The question is at which biaxial strain in the (001) plane the minimum direct gap of SrSnO3 (P4/mbm) reaches 1.99 eV, within 0.01 eV. I answered it with PBE calculations in VASP. The settings available to me are -2.25, -1.5, -0.75 and 0 %, and nothing in between.

Starting at -1.5 %, I got 2.07 eV. That is too high. One run doesn't show which way to go, so I made a second one at -2.25 %. It gives 2.14 eV. From the last two runs, a linear estimate gives about -0.64 %. The closest available choice is -0.75 %. The result there is 1.99 eV. At -0.75 % I get 1.99 eV, which is within tolerance. That ends the search after three runs.